**Determination of the strain along [0001] under uniaxial stress that yields a target band gap in MgPbSeS (R3m)**

At which strain along [0001] under uniaxial stress does the band gap of MgPbSeS (R3m) attain 1.124 eV, within a tolerance of 0.010 eV? This question is addressed by HSE06@PBE calculations in GPAW 26.7.0. The crystal structures entering these calculations had been optimized with PBEsol. Runs could be performed exclusively at -2.4, -1.2, 0, +1.2 and +2.4 %, and no intermediate settings were considered.

A first calculation is made at -1.2 %, giving 1.274 eV. The result exceeds the target. As the direction of the dependence is not yet known, a further run at -2.4 % is performed, yielding 1.322 eV. A straight line through the last two runs reaches the target at approximately +2.5 %. The nearest available setting, +2.4 %, gives 1.120 eV. The value thus meets the target of 1.124 eV within the stated tolerance, and the search ends here after three runs.

All runs described above are collected in the table below, in chronological order.

| strain (%) | band gap (eV) |
|---|---|
| -1.2 | 1.274 |
| -2.4 | 1.322 |
| 2.4 | 1.120 |